Which of the crystals with the Heusler structure that contain gold has the wanted Young's modulus

The task is to find, among 8 crystals with the Heusler structure that contain gold, a crystal whose Young's modulus is 90 GPa within 3 GPa. Calculations with PBE in VASP 6.6.1 treat one candidate after another. Known from earlier work, the formation energy of each candidate is shown below.

```
candidate  formation energy (eV/atom)
CsRbAu2                       −0.2974
ScAuHg2                       −0.3186
ScZn2Au                       −0.4518
RbKAu2                        −0.2755
Ni2AuSn                       −0.1179
Sc2AgAu                       −0.5607
Li2AgAu                       −0.4090
AgAuPb2                        0.0337
```

Within crystals with the Heusler structure that contain gold, earlier results link a higher formation energy to a lower Young's modulus in most cases. This points the search to the next candidate. The calculation for CsRbAu2, the first candidate, gives 16 GPa. To raise the result, we choose Sc2AgAu, whose formation energy of −0.5607 eV/atom is lower. The calculation gives 89 GPa. This crystal is therefore the one sought, and the search ends after two runs.